Target: a minimum direct gap of 7.427 eV for C (diamond), within 0.004 eV. Variable: pressure. Method: G0W0@LDA in ABINIT. The geometries come from an earlier relaxation with PBEsol. The set of possible settings is fixed. It consists of 0, 4, 8 and 12 GPa.

Start at 0 GPa. Result: 7.366 eV.

The first run used a setting at one end of the range. Its result was too low. Only settings on one side remain. The next run uses 8 GPa and gives 7.425 eV. This lies within the tolerance. The search ends.